The aim of this series of runs is to find the strain along [100] under uniaxial stress at which the transverse strain of CrW2CN2 (Amm2) reaches 0.194 %, within 0.020 %. Each run is a PBE calculation in CP2K 2026.2. Calculations in this data set can be run only at -1, -0.5, +0.5 and +1 %, and no intermediate settings are available.

The first run, at +1 %, gives −0.181 %. The value so far was too low, and since a crystal that is stretched in one direction usually shrinks across it, the search moved to +0.5 %, which gave −0.091 %. A straight line through the last two runs reaches the target at about −1.08 %. The nearest available setting is −1 %, and the run there gives 0.197 %. The target is reached at −1 %, with 0.197 %. This took three runs in all.